Target for this series: a film height of 3.084 Å for WS2 (single layer), within 0.005 Å, by adjusting the biaxial strain in its plane. Calculations are done with PBEsol in Quantum ESPRESSO. Only the settings 0, +1.2, +2.4 and +4.8 % were available for the calculations.

A first calculation was made at 0 %. It gave 3.137 Å. Because the first run was made at the extreme setting and its result was too high, the search can proceed in one direction only. The run at +2.4 % followed and gave 3.084 Å. The result agrees with the target of 3.084 Å within the tolerance, so no further runs are needed. The search took two runs.